Which of 11 crystals with the Heusler structure has a heat capacity at 300 K of 25.3 J/(K·mol of atoms), within 0.1 J/(K·mol of atoms)? We answer this by calculating the heat capacity at 300 K of one candidate after another with PBEsol in VASP 6.6.1. Earlier calculations give the volume per atom for every candidate, as listed in the following table.

```
candidate  volume per atom (Å³)
ScInAu2                    18.7
Al2NiCu                    12.2
MgNi2Sb                    14.2
YInPd2                     18.7
YCu2Sn                     17.5
ScInPd2                    17.1
ScNi2Sn                    14.7
ScAlPd2                    15.7
NbGaNi2                    12.9
LiAlAu2                    14.9
ScGaPd2                    15.6
```

For crystals with the Heusler structure, earlier results indicate that the heat capacity at 300 K is mostly higher where the volume per atom is larger. This trend guides the search.

We start with NbGaNi2, which gives 24.9 J/(K·mol of atoms).

Since the result falls short of the target, the next candidate has a larger volume per atom. This is MgNi2Sb (14.2 Å³), which gives 25.0 J/(K·mol of atoms).

Being below the target, the result calls for a larger volume per atom. The next candidate, LiAlAu2 at 14.9 Å³, gives 23.7 J/(K·mol of atoms).

Contrary to the rule of thumb, LiAlAu2 moved the result away from the target. The volume per atom thus does not determine the outcome alone, and the search goes on. To raise the result, we select ScInAu2, with a larger volume per atom of 18.7 Å³. Its value is 25.3 J/(K·mol of atoms).

This crystal is therefore the one sought, found after four runs.